The question: at which biaxial strain in the (001) plane does the density of Zr4Hf3N7 (C2/m) reach 9.957 g/cm³, within 0.020 g/cm³? Calculations with PBEsol in VASP 6.6.1 answer it. Runs are available only at 0, +1, +2 and +3 %.

First run: at +3 %, the result is 9.835 g/cm³.

At this point the value is too low. A known fact helps here: stretching a crystal usually lowers its density. It points the search toward +2 %. The value for +2 % is 9.959 g/cm³.

That result is close enough to the target of 9.957 g/cm³. The search stops here.

An interpolation between runs places exactly 9.957 g/cm³ at about +2.02 %.